Of 12 crystals that contain sulfur, the aim was to identify one with a Fermi velocity of 7.248 ×10⁵ m/s, to within 0.300 ×10⁵ m/s. The Fermi velocity was obtained with AM05 in VASP 6.6.1, candidate by candidate.

The mean nearest-neighbour distance of each candidate was already known from earlier calculations and is listed below.

| candidate | mean nearest-neighbour distance (Å) |
|---|---|
| Cd2SeS (R-3m) | 2.7497 |
| CoNiS2 (R-3m) | 2.1216 |
| NiS (NiAs type) | 2.3373 |
| InPbS2 (P4/mmm) | 2.8872 |
| ZnS (rock salt) | 2.5112 |
| Ga2TeS (P4/mmm) | 2.7676 |
| CdHgS2 (R-3m) | 2.7165 |
| WS3 (ReO3 type) | 2.3190 |
| InBiS2 (P-6m2) | 2.7250 |
| LaS (rock salt) | 2.9038 |
| YS (rock salt) | 2.7304 |
| NaVS2 (P-3m1) | 2.5289 |

The choice was guided by earlier results for crystals that contain sulfur, in which a larger mean nearest-neighbour distance mostly went with a higher Fermi velocity.

1. The search began with Cd2SeS, which gave 3.106 ×10⁵ m/s.
2. Since the result was too low, the next candidate was chosen with a larger mean nearest-neighbour distance. This was LaS (2.9038 Å), which gave 7.252 ×10⁵ m/s.

It was thus the crystal the search had aimed at, and no further candidates were examined.